**The ionisation energy across films with (11-20) faces and the search for a target value**

The task is to find, among 12 films with (11-20) faces, a crystal whose ionisation energy is 5.3 eV, within 0.1 eV. Each candidate is calculated in turn with r2SCAN as implemented in VASP 6.6.1. All structures used here were relaxed beforehand with PBEsol.

Values of the band gap are already available for all candidates from earlier calculations and are summarized in the following table.

```
candidate           crystal structure                    film  band gap (eV)
GaInAsP(11-20)                    R3m                   8.1 Å          1.474
GaIn4Sb3As2(11-20)                R3m                   4.4 Å          1.449
Mg3TeSeS(11-20)                  P3m1                   6.4 Å          2.916
SrCuSb(11-20)                P6_3/mmc                   6.7 Å          0.581
AlGa4P5(11-20)                    R3m                   7.7 Å          1.490
Zn2Cd2TeS3(11-20)                   –  8 Å, Te at the surface          2.667
LiAgCl2(11-20)                    R3m                   8.0 Å          3.321
YScIn2N4(11-20)                     –   7 Å, Y at the surface          1.483
Ga2AsN(11-20)                    P3m1                   5.4 Å          0.823
MgHgTeSe(11-20)                   R3m                  11.1 Å          1.319
MgZn3O4(11-20)                   P3m1                   8.1 Å          2.123
NaBiTe2(11-20)                    R3m                  10.5 Å          1.195
```

Earlier results for films with (11-20) faces show that those with a larger band gap mostly have a higher ionisation energy. This tendency guides the choice among the candidates.

Starting with LiAgCl2(11-20), we obtain an ionisation energy of 6.8 eV.

The result lies above the target. Moving to a smaller band gap, we calculate AlGa4P5(11-20) (band gap 1.490 eV) and find 5.7 eV.

A straight line through the last two results puts the target at a band gap of about 0.824 eV. Of the crystals left, Ga2AsN(11-20) comes nearest, with 0.823 eV, and gives 5.2 eV.

This crystal matches the target of 5.3 eV within the tolerance and is the one that was looked for.